The task was to find the biaxial strain in the (001) plane at which the band gap of Al3InN4 (Pm) reached 1.87 eV, within 0.01 eV. This was determined with PBE calculations in GPAW 26.7.0. The calculations could be set up at 0, +1.5, +3 and +4.5 % and at no other settings.

A first calculation at 0 % returned 2.01 eV. The search started from an end setting, where the value was found to be too high. This left settings on one side only. +3 % followed and yielded 1.87 eV. This was within the tolerance, and the search ended after two runs.